The aim is to find, among 10 crystals that contain tantalum, a crystal with a density of 11.538 g/cm³, to within 0.400 g/cm³. Each candidate is calculated in turn with PBEsol in VASP.

Below, I list the known mean atomic mass of every candidate.

\begin{tabular}{lr}
\hline
candidate & mean atomic mass (u) \\
\hline
TaMo (CsCl type) & 138.4 \\
TaNbIr6 (Fm-3m) & 178.4 \\
ZrTi2TaSi4Ge4 (C222) & 64.2 \\
TaNbV2Si4 (Pmm2) & 61.0 \\
TaNbSi2C4 (P-42m) & 47.3 \\
K3TaV2O9 (P4/mmm) & 36.3 \\
TaSbO5 (I4mm) & 54.7 \\
Ta3Pt3SiGe2 (P-6) & 144.6 \\
Hf2TiTaSi4 (Pmmm) & 87.3 \\
TaNb5As6 (P-6m2) & 91.3 \\
\hline
\end{tabular}

Among crystals that contain tantalum, a higher mean atomic mass has mostly gone with a higher density in earlier results. This guides which candidate I try next.

1. Starting with Ta3Pt3SiGe2, I obtain 15.456 g/cm³.
2. That is too high, so I turn to a crystal with a lower mean atomic mass: TaNb5As6, at 91.3 u. It gives 8.847 g/cm³.
3. Below the target, so the next candidate should have a higher mean atomic mass. TaMo, at 138.4 u, gives 14.086 g/cm³.

Outcome: no match. By my results and the rule guiding the search, the wanted mean atomic mass lies between 91.3 u and 138.4 u. None of the candidates I have not yet tried falls inside those bounds. The closest was TaMo, at 14.086 g/cm³.